## The band gap of crystals that contain silicon and the choice of a suitable crystal

Using revPBE in SIESTA, the band gap is calculated for one candidate after another, in order to find which of 10 crystals that contain silicon reaches 1.29 eV within 0.07 eV. The structures entering these calculations were taken from an earlier relaxation with PBE. The following table gives the mean atomic mass of all candidates, as known beforehand.

\begin{tabular}{lrr}
\hline
candidate & structure & mean atomic mass (u) \\
\hline
MgSiO3 & C2/m & 20.1 \\
CoNiSiGe & P2\_1 & 54.6 \\
Si2GeSn3N8 & Pm & 42.6 \\
CoNiRuSi6 & P3m1 & 43.0 \\
TiSi4C5 & Imm2 & 22.0 \\
MnSiN2 & Pna2\_1 & 27.8 \\
Si5C & P3m1 & 25.4 \\
Ta3Mo3Si2C4 & P-3m1 & 77.9 \\
TiVSi4 & P2/c & 35.2 \\
Si4SnC5 & Imm2 & 29.1 \\
\hline
\end{tabular}

The choice is guided by earlier results for crystals that contain silicon: where the mean atomic mass is higher, the band gap mostly takes a smaller value.

The first crystal calculated is Si4SnC5, with a result of 0.91 eV. The result lies below the target. The next choice is therefore Si5C, whose mean atomic mass of 25.4 u is lower. Its result is 0.00 eV. For Si5C, the result moved in the wrong direction, which shows that the mean atomic mass is not the sole guide. The search is continued. To raise the result, the search moves to a lower mean atomic mass: MgSiO3, with 20.1 u, gives 4.31 eV. The last two results suggest, by a linear estimate, a mean atomic mass of about 23.8 u. TiSi4C5 is closest among those left, at 22.0 u. It yields 1.28 eV. The result matches the target of 1.29 eV within the tolerance, so this crystal is the one looked for, found after four runs.